The question here is which biaxial strain in the (111) plane brings the density of C (diamond) to 3.520 g/cm³, within 0.020 g/cm³. We answer it with MS2 calculations in VASP. The choice is limited to the settings that can actually be calculated, namely -2.4, -1.2, 0, +1.2 and +2.4 %.

The first run, at 0 %, gives 3.555 g/cm³.

The value so far is too high. Since stretching a crystal usually lowers its density, the next setting to try is +1.2 %, which gives 3.475 g/cm³.

The search ends without a match. Settings 0 % and +1.2 % sit next to each other and bracket the target of 3.520 g/cm³, but both results miss it by more than the tolerance. Of the two, 0 % comes closer, with 3.555 g/cm³. Drawing a straight line between them puts the target at roughly +0.5 %.